The question is at which strain along [110] under uniaxial stress the density of Sr2TiO4 (I4/mmm) reaches 4.834 g/cm³, within 0.006 g/cm³. We answer it with rigid-ion Morse calculations in LAMMPS. For this question, the choice is limited to 0, +1.5, +3 and +4.5 %, since those are the only settings at which runs are possible.

Run 1 is at 0 % and yields 4.921 g/cm³.

The current value is too high, and stretching a crystal usually lowers its density. This points to +3 % as the next setting. The run gives 4.837 g/cm³. This falls inside the tolerance, so no further runs are needed. In total the search took two runs.